The workflow calculates the band gap of 11 crystals of space group R3, one at a time. It stops when a result lies within 0.08 eV of 2.21 eV. The calculations use r2SCAN+rVV10 in the unnamed plane-wave code.

The following table lists the volume per atom of each candidate. These values come from earlier calculations.

| candidate | volume per atom (Å³) |
|---|---|
| Li2BiAsO6 | 10.698 |
| Ni3SO6 | 8.986 |
| Cr2SiGeTe6 | 28.142 |
| GaIn3O6 | 11.789 |
| Mg2Zn3CdO6 | 12.338 |
| AlGa5P6 | 20.155 |
| PbSb2O6 | 14.422 |
| Sn3TeSe5 | 27.463 |
| Cr2SiGeS6 | 19.192 |
| AlGaBi2O6 | 11.458 |
| LaGaBi2O6 | 14.578 |

Earlier results for crystals of space group R3 show that those with a larger volume per atom mostly have a smaller band gap. This guides the choice of candidates.

The search starts with PbSb2O6. The result is 1.71 eV.

This result is too low. The next candidate therefore has a smaller volume per atom. It is Li2BiAsO6, with a volume per atom of 10.698 Å³. Its result is 2.22 eV.

This crystal is the one that was looked for. The search ends here.